Which pressure gives SrTiAl2O6 (R32) a lattice parameter c of 13.05 Å, within 0.01 Å, is the question here, and calculations with MACE-MPA-0 in MACE 0.3.16 settle it. Runs are available at 0, 1.5, 3 and 6 GPa and at no other settings.

A first run at 6 GPa returns 12.87 Å.

The value so far is too low. Since pressure usually shortens the lattice parameters, the search moves to 1.5 GPa, which gives 13.05 Å.

This is within the tolerance of the target value, so the search ends.